For In4Sb3As (P-43m), the aim is to find the share of Sb replaced by P at which the Poisson's ratio comes to 0.2806, within 0.0007, using PET-OMat-S calculations in UPET 0.3.1. Only the settings 0, 33.3, 66.7 and 100 % were available for the runs.

With 100 % as the first setting, the result is 0.2706. Because the opening run already used the outermost setting and came out too low, the search could move in one direction only. The next run used 66.7 %, with the result 0.2713. The direction was right but the step too small, so the run continues further at 33.3 %, which yields 0.2804. This is within the tolerance, so the search ends here.